At which biaxial strain in the (001) plane does the mean nearest-neighbour distance of In4P3N (P-43m) hit 2.3865 Å, within 0.0010 Å? We find out by running PBE calculations in VASP 6.6.1. For this study, runs are limited to -1.6, -0.8, 0, +0.8 and +1.6 %, with nothing in between.

Starting point: 0 %, which gives 2.3804 Å.

So far the result is too low. We know that stretching a crystal usually moves its atoms apart, so that points to +1.6 % as the next setting. It gives 2.3921 Å.

From the last two runs, a linear estimate lands at about +0.83 %. The closest setting we can use is +0.8 %. Result: 2.3862 Å.

Good enough: it is inside the tolerance band around 2.3865 Å, so no further runs are needed.